# Searching crystals of space group P4/mmm that contain nitrogen for a wanted shear modulus

The goal is to find, among 12 crystals of space group P4/mmm that contain nitrogen, one with a shear modulus of 170.28 GPa to within 6.00 GPa. We compute the shear modulus candidate by candidate, using PBE in VASP.

The table below lists the formation energy of each candidate, known from earlier calculations.

| candidate | formation energy (eV/atom) |
|---|---|
| Ti2CN | -1.3496 |
| Hf2CN | -1.4486 |
| InBiN2 | 0.6225 |
| Sc3GaN4 | -1.3951 |
| TiCrCN | -0.6861 |
| Li2PbAsN | -0.0382 |
| HfTiN2 | -1.7233 |
| YGaN2 | -0.6411 |
| ScBN2 | 0.1079 |
| La2PN | -1.1897 |
| Nb2SiN | -0.1648 |
| TiTaCN | -1.0730 |

So for crystals of space group P4/mmm that contain nitrogen, earlier results say the formation energy and the shear modulus mostly move in opposite directions. A higher formation energy tends to mean a lower shear modulus, and we pick on that basis. First up is Sc3GaN4, at 139.78 GPa. This undershoots. The search turns to HfTiN2, whose formation energy is lower at -1.7233 eV/atom. The result is 171.02 GPa. So the search is over, since this crystal is the one being looked for.